# Tuning the lattice thermal conductivity at 300 K of BaF2 (fluorite) by pressure

To pin down the pressure at which BaF2 (fluorite) had a lattice thermal conductivity at 300 K of 13.37 W/(m K), within 0.70 W/(m K), a series of PET-OMAD-S runs was made in UPET. Only a fixed set of settings was available for the simulations: 0, 2.5, 5, 7.5 and 10 GPa.

Starting at 0 GPa, the calculation returned 5.39 W/(m K).

An extreme setting opened the search and produced a value below the target. The next step therefore went the only way left, to 5 GPa, where the result was 13.45 W/(m K). At 5 GPa, with 13.45 W/(m K), the target of 13.37 W/(m K) was met. The search took two runs.